Searching over biaxial strain in the (0001) plane for a target density in MoTeS (R3m)

Our question: at what biaxial strain in the (0001) plane does the density of MoTeS (R3m) reach 6.69 g/cm³, within 0.03 g/cm³? We answer it with PBE+D3(BJ) calculations in VASP. The available settings are -3, -1.5, 0, +1.5 and +3 %. No values in between can be computed here.

We start at 0 %. The result is 6.95 g/cm³.

Physics tells us that stretching a crystal usually lowers its density. The value is too high, so we step to +3 %. The result is 6.68 g/cm³. The result lies within the tolerance. The search is over after two runs.